Finding a prescribed longitudinal speed of sound within crystals that contain gold

Among 12 crystals that contain gold, we seek one with a longitudinal speed of sound of 3.0 km/s (within 0.1 km/s). Candidates are calculated singly, with PET-OMat-S in UPET, until one meets this.

The table below gives the mean atomic mass of each candidate, which is known in advance.

<table>
<tr><th>candidate</th><th>mean atomic mass (u)</th></tr>
<tr><td>CsLiAu2S2 (C2/m)</td><td>99.65</td></tr>
<tr><td>Mn2In8CuAu (P422)</td><td>107.41</td></tr>
<tr><td>LuScGaAu (F-43m)</td><td>121.65</td></tr>
<tr><td>Ni2AuPtSi2 (P3m1)</td><td>94.27</td></tr>
<tr><td>BaGa4Au3 (P4/mmm)</td><td>125.89</td></tr>
<tr><td>NiAuSb2 (P-3m1)</td><td>124.80</td></tr>
<tr><td>AuAsO2 (R-3m)</td><td>75.97</td></tr>
<tr><td>Ni3CuAu2Sn6 (P-3m1)</td><td>112.15</td></tr>
<tr><td>InAuSb2 (R3m)</td><td>138.83</td></tr>
<tr><td>Cu7Au (Fm-3m)</td><td>80.22</td></tr>
<tr><td>La2ZnAu (P4/mmm)</td><td>135.04</td></tr>
<tr><td>Ag3Au2Pt (C2)</td><td>152.10</td></tr>
</table>

For crystals that contain gold, previous results indicate that the longitudinal speed of sound is mostly lower where the mean atomic mass is higher. The search makes use of this when choosing the next crystal. For the first candidate, NiAuSb2, the longitudinal speed of sound comes out at 3.6 km/s. The result is above the target. We therefore move to a higher mean atomic mass and take InAuSb2 (138.83 u), which gives 2.7 km/s. From the last two results, a straight line suggests a mean atomic mass of about 134.15 u. The remaining candidate closest to this is La2ZnAu (135.04 u), giving 3.0 km/s. The result fits the target, so this is the crystal in question. In all, three runs were made.